Which of 14 crystals that contain caesium has an effective electron mass of 0.43 mₑ, within 0.03 mₑ? The effective electron mass is calculated with optB88-vdW in CP2K 2026.2, one candidate at a time. Earlier calculations already give the band gap of every candidate. Listed below.

| candidate | structure | band gap (eV) |
|---|---|---|
| Cs2PtH3F3 | Fmm2 | 2.3 |
| CsLuCdS3 | Cmcm | 2.6 |
| CsLaS2 | R-3m | 2.4 |
| CsRbICl | P4mm | 4.0 |
| CsBiS2 | R-3m | 1.2 |
| CsLuCdSe3 | Cmcm | 2.0 |
| CsCl | CsCl type | 5.2 |
| CsPbCl3 | cubic perovskite | 2.1 |
| Cs2SnBr5Cl | I4mm | 0.9 |
| Cs2SnBr2Cl4 | I4/mmm | 1.5 |
| Cs2NaInCl6 | Fm-3m | 2.9 |
| CsKHCl | P4mm | 2.9 |
| CsNaYTlCl6 | F-43m | 4.2 |
| CsSnICl2 | P4/mmm | 0.6 |

In earlier results for crystals that contain caesium, a larger effective electron mass was mostly found together with a larger band gap. This steers the choice.

1. Began with CsLuCdS3 and got 0.30 mₑ.
2. Result below target. Next candidate Cs2NaInCl6, whose band gap of 2.9 eV is larger. It gives 0.44 mₑ.

This is the crystal sought (target 0.43 mₑ). Search stopped after two runs.